We look for the share of Hf replaced by Zr that gives HfSe2 (CdI2 type) a mean nearest-neighbour distance of 2.6697 Å, within 0.0004 Å. Each run is a PBE+D3(BJ) calculation in the unnamed plane-wave code. Runs were possible at a fixed set of settings only. These were 0, 25, 50, 75 and 100 %.

The first run is at 100 %. It gives 2.6848 Å.

A value that is too high at an end of the range leaves just one direction to go. So the search moves to 75 %. This run gives 2.6754 Å.

A straight line through the last two runs hits the target at about 60 %. The nearest available setting is 50 %. It gives 2.6717 Å.

A linear estimate from the last two results points to about 36 %. We run the closest setting, 25 %, and get 2.6708 Å.

The value moved toward the target but stopped short. The next run, at 0 %, gives 2.6698 Å.

That meets the target of 2.6697 Å, so the search is over.

The table below lists every run described above, in the order they were made.

| share replaced (%) | mean nearest-neighbour distance (Å) |
|---|---|
| 100 | 2.6848 |
| 75 | 2.6754 |
| 50 | 2.6717 |
| 25 | 2.6708 |
| 0 | 2.6698 |